Finding the strain along [001] under uniaxial stress that gives Si2C3 (I-4m2) a target transverse strain

Target: a transverse strain of -0.471 % for Si2C3 (I-4m2), within 0.060 %. The strain along [001] under uniaxial stress is varied in r2SCAN runs with VASP. Calculations can be done at -2.4, -1.2, +1.2 and +2.4 % and at no other settings.

The search starts at +1.2 %, which gives -0.268 %.

Because a crystal that is stretched in one direction usually shrinks across it, a value that is too high points to +2.4 % as the next setting. It gives -0.509 %. This is within tolerance of the target, so the search ends.